Finding a crystal with a given shear modulus among crystals of space group F-43m that contain oxygen

We want to find, among 13 crystals of space group F-43m that contain oxygen, one with a shear modulus of 78 GPa, give or take 3 GPa. Candidates are calculated one after another with PBEsol in Quantum ESPRESSO.

The table below lists the volume per atom for each candidate, taken from earlier calculations.

| candidate | volume per atom (Å³) |
|---|---|
| BeWO4 | 20.0 |
| ZnSO4 | 19.8 |
| ZnAl4CdO8 | 10.1 |
| ZnIn4CdO8 | 13.2 |
| MgZnGa4O8 | 10.4 |
| Mg4SiPbO8 | 10.8 |
| BaNaSrClO6 | 12.3 |
| ZrSiO4 | 23.4 |
| ZnGa4CdO8 | 10.9 |
| CaSO4 | 25.3 |
| Sc4ZnCdO8 | 12.3 |
| BeMoO4 | 19.7 |
| MgGa4CdO8 | 11.0 |

The choice is guided by earlier results for crystals of space group F-43m that contain oxygen, in which candidates with a larger volume per atom mostly have a lower shear modulus. For Sc4ZnCdO8, the first candidate, the calculated shear modulus is 64 GPa. Too low, then, so we look for a smaller volume per atom and pick ZnAl4CdO8 (10.1 Å³). The result is 80 GPa. The result meets the target of 78 GPa, so this is the crystal we wanted.